### Matching of a target band gap within a set of crystals of three elements

A band gap of 0.973 eV, within 0.200 eV, is sought among 10 crystals of three elements. For this purpose, the candidates are calculated individually with VASP 6.6.1 at the evGW@r2SCAN level. The crystal structures were relaxed beforehand with r2SCAN+D3(BJ).

The table below summarizes the mean atomic mass of each candidate, which does not need to be calculated.

| candidate | structure | mean atomic mass (u) |
|---|---|---|
| Al2TeSe | R3m | 65.1 |
| H3C4S | P2_1/c | 10.4 |
| H3SeC4 | P2_1/c | 16.3 |
| Ga2TeSe | R3m | 86.5 |
| In2TeSe | Cm | 109.1 |
| In2TeSe | R3m | 109.1 |
| H3C4O | P2_1/c | 8.4 |
| TeH3C4 | P2_1/c | 22.3 |
| H2C7O6 | P-1 | 12.1 |
| H2C7S6 | P-1 | 18.6 |

For crystals of three elements, a higher mean atomic mass has been found in earlier results to go mostly with a smaller band gap, and the selection was guided accordingly.

The calculation for H3SeC4, chosen as the first candidate, gives 4.484 eV.

This result is too high, so a crystal with a higher mean atomic mass is taken next: In2TeSe (R3m), with a mean atomic mass of 109.1 u. It gives 0.994 eV.

This crystal is thus the one sought, and no further candidates were calculated. In total, two runs were made.